Candidates are 10 crystals of space group P4/mmm. Want shear modulus at 75 GPa, within 2 GPa. PET-OMat-S in UPET 0.3.1, one at a time.

The table lists the mean nearest-neighbour distance for each candidate. These values come from earlier calculations.

| candidate | mean nearest-neighbour distance (Å) |
|---|---|
| AgAu2Sn | 2.88 |
| NiCu | 2.51 |
| Hf2NiRu | 2.77 |
| CoRuSi4 | 2.35 |
| Ti2TaRu4Mo | 2.69 |
| Ba2NbInO6 | 2.21 |
| Li2IBr | 2.88 |
| K3BaSe2Br | 3.29 |
| Sr2ZrNbO6 | 2.23 |
| Ca2TiNiO6 | 2.04 |

For crystals of space group P4/mmm, a larger mean nearest-neighbour distance mostly goes with a lower shear modulus. That is from earlier results. We use it to pick the next candidate.

Began with K3BaSe2Br, which gives 9 GPa. Too low a result points to a smaller mean nearest-neighbour distance, and CoRuSi4, at 2.35 Å, is calculated next, yielding 45 GPa. Under target, so smaller mean nearest-neighbour distance next. Candidate Ca2TiNiO6, mean nearest-neighbour distance 2.04 Å. Result: 86 GPa. From the last two results, a straight line points to a mean nearest-neighbour distance of about 2.12 Å. Ran Ba2NbInO6 (2.21 Å): 75 GPa. This is the one. We stop here.